Finding a crystal with a chosen minimum direct gap among films with (110) faces that contain sulfur

We want a crystal with a minimum direct gap of 2.40 eV, give or take 0.07 eV, from a set of 11 films with (110) faces that contain sulfur. Each candidate gets its own PBE calculation in Quantum ESPRESSO. For reference, the table below gives the mean nearest-neighbour distance of the candidates, taken from earlier calculations.

| candidate | crystal structure | film | mean nearest-neighbour distance (Å) |
|---|---|---|---|
| SiS2(110) | I-42d | 8.0 Å | 2.08 |
| BeS(110) | zinc blende | 5.2 Å | 2.05 |
| PbSnS2(110) | Pmc2_1 | 5.9 Å | 2.64 |
| SnPb2S3(110) | I4/mmm | 8.9 Å | 2.87 |
| LaSO(110) | Cmce | 10.9 Å | 2.23 |
| Sr2SeS(110) | P4/mmm | 15.5 Å | 3.04 |
| Cd5Te3S2(110) | – | 12 Å, S at the surface | 2.68 |
| Si5Se2S8(110) | – | 10 Å, Se at the surface | 2.13 |
| AgPS3(110) | C2/m | 22.6 Å | 2.15 |
| Si5S8O2(110) | – | 10 Å, O at the surface | 1.98 |
| CdS(110) | zinc blende | 4.1 Å | 2.48 |

Among films with (110) faces that contain sulfur, a larger mean nearest-neighbour distance has mostly gone with a smaller minimum direct gap in earlier results. That guides the choice here. For CdS(110), the first candidate, the calculation gives 2.06 eV. The result is too low. We move to LaSO(110), whose mean nearest-neighbour distance is smaller at 2.23 Å, and get 1.93 eV. The rule of thumb fails for LaSO(110), whose result moved away from the target. The mean nearest-neighbour distance is clearly not the whole story. Since the result is too low, we turn to BeS(110), which has a smaller mean nearest-neighbour distance (2.05 Å). It gives 2.52 eV. The linear estimate is a mean nearest-neighbour distance of about 2.09 Å. SiS2(110), whose mean nearest-neighbour distance is 2.08 Å, comes nearest and gives 2.39 eV. Found it after four runs. The search ends.